The aim is to find, among 13 crystals of space group P3m1 that contain arsenic, a crystal whose band gap is 1.025 eV within 0.050 eV. We calculate one candidate after another, using LDA in SIESTA. The geometries were not relaxed in this step, but earlier with r2SCAN. The table below lists the known mean atomic mass of each candidate.

| candidate | mean atomic mass (u) |
|---|---|
| Al5In3As8 | 67.42 |
| In6As5P | 91.21 |
| GaInAs2 | 83.60 |
| Al6As5P | 47.29 |
| Al2GaAs3 | 58.08 |
| Al5GaAs3P3 | 43.53 |
| IrPbAsP | 126.33 |
| Ga6AsP5 | 54.01 |
| Ga6As5P | 68.66 |
| AlGaSbAs | 73.35 |
| Ga5InAs6 | 76.08 |
| AlGa2SbAs2 | 73.01 |
| In2SbAs | 106.58 |

For crystals of space group P3m1 that contain arsenic, earlier results suggest that the band gap is mostly smaller where the mean atomic mass is higher. We let this guide the search.

The first candidate is Al6As5P, and its band gap comes out as 1.595 eV.

To bring the result down, we choose AlGa2SbAs2, whose mean atomic mass is higher at 73.01 u. The calculation gives 0.000 eV.

A linear estimate from the last two results places the target near a mean atomic mass of 56.48 u. The closest remaining candidate is Al2GaAs3, at 58.08 u, which gives 1.041 eV.

This is the crystal we were looking for, and the search ends here.